Task: find the pressure at which the density of Pd2Pt2Si3Ge (Pm) reaches 11.12 g/cm³ within 0.05 g/cm³, using r2SCAN calculations in VASP. Only the settings 0, 5, 10, 15 and 20 GPa are available for runs.

A first run at 0 GPa yields 10.30 g/cm³. Pressure raises the density. With the value too low, the search moves to 5 GPa, which gives 10.59 g/cm³.

Drawing a straight line through the last two results gives roughly 14.1 GPa. The closest setting, 15 GPa, yields 11.10 g/cm³. This lies within the tolerance. Done after three runs.